Runs with PET-OMat-S in UPET were used to locate the biaxial strain in the (001) plane at which the mean nearest-neighbour distance of Co4NiPd3 (Amm2) equals 2.5118 Å to within 0.0010 Å. The set of possible settings is fixed: -3, -2, -1 and 0 %.

Starting at 0 %, the result is 2.5279 Å. So far the value is too high. The next setting follows from the fact that stretching a crystal usually moves its atoms apart, which points to -1 %. Its result is 2.5199 Å.

Drawing a straight line through the last two results gives roughly -2.0 %. The next run is at -2 %, the nearest available setting, and gives 2.5122 Å. That meets the target within the tolerance, and the search ends there.